The biaxial strain in the (0001) plane at which Be (hcp) reaches a given maximum zone-centre phonon frequency without LO shift

At what biaxial strain in the (0001) plane does the maximum zone-centre phonon frequency without LO shift of Be (hcp) come to 691.8 cm⁻¹, within 1.0 cm⁻¹? This is answered by calculations with PBEsol, carried out in the unnamed plane-wave code. The settings covered by the runs are -1.6, -0.8, 0, +0.8 and +1.6 %. No other settings can be checked with this data.

A first run is made at -1.6 %. It gives 713.1 cm⁻¹.

The first run used a setting at one end of the available range, and its value came out too high. Only settings on one side of it remain, so the next run uses 0 %. It gives 702.2 cm⁻¹.

From a straight line through the last two points, the target lies at about +1.53 %. The run at +1.6 %, which is closest to that, gives 691.2 cm⁻¹.

That lies close enough to the target of 691.8 cm⁻¹, so no further runs are needed.